We want the biaxial strain in the (10-10) plane at which Mg2SiO4 (P-3m1) has a density of 3.24 g/cm³, give or take 0.01 g/cm³. To find it we run PBEsol calculations with the unnamed plane-wave code. We're limited here, because the only settings available for a run are -3, -1.5, 0, +1.5 and +3 %.

We start at 0 %, which gives 3.18 g/cm³.

The value so far is too low, and since stretching a crystal usually lowers its density, the next setting to try is −1.5 %, which gives 3.24 g/cm³.

That is close enough, and with two runs made the search is finished.